### Finding a crystal with a wanted minimum optical phonon frequency among crystals with the Heusler structure

Which of 10 crystals with the Heusler structure has a minimum optical phonon frequency of 93.1 cm⁻¹, within 4.0 cm⁻¹? To find out, I calculated the minimum optical phonon frequency of the candidates one at a time with PET-OMAD-S in UPET.

As a starting point, here are the volumes per atom of the candidates from earlier calculations.

| candidate | volume per atom (Å³) |
|---|---|
| LiGa2Pd | 14.1 |
| SrCaHg2 | 27.9 |
| LiAlAg2 | 15.2 |
| TaCuRu2 | 13.9 |
| LiCu2Si | 11.5 |
| YInAg2 | 20.3 |
| YPt2Sn | 19.0 |
| NbAlCu2 | 13.8 |
| ScInAg2 | 18.6 |
| ScInAu2 | 18.6 |

To choose the next candidate, I relied on earlier results for crystals with the Heusler structure: those with a larger volume per atom mostly show a lower minimum optical phonon frequency. Starting with SrCaHg2, I obtained a minimum optical phonon frequency of 49.6 cm⁻¹. Since this falls short of the target, I turned to a crystal with a smaller volume per atom, namely YInAg2 (20.3 Å³), and obtained 90.7 cm⁻¹. This is the crystal sought. The search took two runs in total.